Target strain normal to the plane for SiGe2Sn3N8 (Pm): search over biaxial strain in the (001) plane

Calculations with r2SCAN in VASP 6.6.1 are used to determine the biaxial strain in the (001) plane at which the strain normal to the plane of SiGe2Sn3N8 (Pm) equals −1.09 %, within 0.20 %. Calculations are available only at the following settings: -2, -1, +1 and +2 %.

The search starts at −1 %, with a result of 0.98 %.

It is known that a crystal that is stretched in a plane usually gets thinner across it. As the value was too high, the search moved to +1 %, and the result was −0.98 %. This lies within the tolerance of the target value, and the search ends here.